At which biaxial strain in the (0001) plane does the density of LaYBr3Cl3 (P-6) come to 4.204 g/cm³, within 0.005 g/cm³? This is determined by calculations with PBE in VASP 6.6.1. The available settings are limited to 0, +0.75, +1.5 and +2.25 %, and no runs are possible in between.

Run 1 at +2.25 %: 4.141 g/cm³.
The result so far is too low, and stretching a crystal usually lowers its density. On that basis the search continues with +1.5 %, which returns 4.175 g/cm³.
A straight line through the two latest points meets the target near +0.86 %, so +0.75 % is chosen. Result: 4.207 g/cm³.
The search ends here, since the result is close enough to the target. Total: three runs.